Which of 13 crystals of space group Pm-3m has a volume per atom of 13.7 Å³, within 0.7 Å³? Candidates are calculated one at a time with WC using SIESTA 5.4.2.

The table below gives the known mean atomic mass of every candidate.

\begin{tabular}{lr}
\hline
candidate & mean atomic mass (u) \\
\hline
Ti3AlN & 36.92 \\
Mg3ZnO4 & 25.29 \\
Sr3BiN & 97.17 \\
MgZn3O4 & 35.56 \\
Ca3SbN & 51.20 \\
Sr3CaO4 & 45.87 \\
YB6 & 21.97 \\
Hf4CN3 & 96.00 \\
Hf4C3N & 95.50 \\
Sr3AsN & 70.36 \\
Sc3InN4 & 38.21 \\
Sr3SbN & 79.73 \\
Ca3SbAs & 63.38 \\
\hline
\end{tabular}

Candidates are chosen with one trend in mind. In earlier results for crystals of space group Pm-3m, those with a higher mean atomic mass mostly show a larger volume per atom.

1. The first crystal tried is Sr3CaO4, with a volume per atom of 16.2 Å³.
2. The value is too high. The next crystal, Ti3AlN, has a lower mean atomic mass of 36.92 u. The result is 13.8 Å³.

The result is within the tolerance of the target. This crystal is the answer, found after two runs.